In this example we ask at which biaxial strain in the (001) plane the density of ScNbPb2O6 (Amm2) reaches 7.730 g/cm³, within 0.007 g/cm³. We answer the question with calculations using MS2 in VASP. Only the settings -1.5, -1, -0.5 and 0 % are available for the calculations.

A first calculation is made at −1 %. The result is 7.819 g/cm³. The current value is too high. From physics we expect the following: stretching a crystal usually lowers its density. Following this, we continue with 0 % and obtain 7.726 g/cm³. With this result the target is met within the tolerance. In total the search required two runs. Interpolation between the runs places the exact value of 7.730 g/cm³ at about −0.043 %.